### Selecting from crystals that contain calcium by effective hole mass

Target: an effective hole mass of 0.770 mₑ ± 0.080 mₑ, sought among 14 crystals that contain calcium. Each candidate is a separate PBEsol calculation in VASP.

Values of minimum direct gap from earlier calculations are listed for every candidate below.

| candidate | structure | minimum direct gap (eV) |
|---|---|---|
| Ca3SbCl3 | Pm-3m | 1.6 |
| CaAsCN | R3m | 1.5 |
| CaLa3As3S | P-6m2 | 0.8 |
| CaGaAsO | P6_3mc | 1.6 |
| BaCa2Sb2 | P-3m1 | 1.4 |
| Ca2TiSnO6 | Amm2 | 3.5 |
| CaCdSi2O6 | C2/c | 3.8 |
| CaSc2ZrO6 | I-42m | 2.7 |
| CaCrO4 | I4_1/amd | 2.2 |
| SrCaTi2O6 | Fm-3m | 1.8 |
| CaGeN2 | R-3m | 1.7 |
| Ca6As2Br3Cl3 | P-4m2 | 1.6 |
| CaMgC4 | Cmmm | 2.5 |
| Ca2AlAgTe4 | I-42m | 1.7 |

For crystals that contain calcium, earlier results link a larger minimum direct gap to a larger effective hole mass in most cases, so candidates were chosen with this in mind.

1. Starting with CaAsCN, the calculated effective hole mass is 0.361 mₑ.
2. Too low. Moving to a larger minimum direct gap, the search takes SrCaTi2O6, at 1.8 eV, which returns 1.117 mₑ.
3. To bring the value down, a candidate with a smaller minimum direct gap is needed. CaGaAsO, whose minimum direct gap is 1.6 eV, gives 0.208 mₑ.
4. To bring the value up, a candidate with a larger minimum direct gap is needed. CaGeN2, whose minimum direct gap is 1.7 eV, gives 0.815 mₑ.

That matches 0.770 mₑ closely enough, so the search stops after four runs.